Finding the strain along [001] under uniaxial stress that gives YAlO3 (Imma) a desired volume per atom

We next determine the strain along [001] under uniaxial stress that gives YAlO3 (Imma) a volume per atom of 10.027 Å³, within 0.006 Å³, through a series of PBEsol calculations in ABINIT. Runs are available at -0.75, 0, +0.75 and +1.5 % and at no other settings.

Our first calculation was done at 0 %. It yields 10.045 Å³. The value so far is too high. Since stretching a crystal usually gives it more volume, the next run moved to -0.75 %, which gave 10.013 Å³. No available setting meets the tolerance. The target of 10.027 Å³ lies between the results for the neighbouring settings -0.75 % and 0 %, but neither is close enough. The nearer of the two is -0.75 %, at 10.013 Å³, and a straight line between the two results reaches the target at about -0.42 %.